### Finding the strain along [010] under uniaxial stress that gives TiWSi2 (Pmc2_1) the wanted mean nearest-neighbour distance

This entry searches for the strain along [010] under uniaxial stress at which the mean nearest-neighbour distance of TiWSi2 (Pmc2_1) is 2.5029 Å, allowing 0.0020 Å. PET-OMat-S calculations in UPET supply the values. The setup allows runs at -1.5, -0.75, 0, +0.75 and +1.5 %, with no settings in between or beyond these.

I start at -0.75 %, which gives 2.4806 Å. So far the result is too low. It is known that stretching a crystal usually moves its atoms apart. That points to 0 % as the next setting, and it gives 2.4885 Å. A linear estimate from the last two points puts the target near +1.37 %. I run at +1.5 %, the closest setting, and get 2.5038 Å. That is close enough to the target of 2.5029 Å, and the search stops after three runs.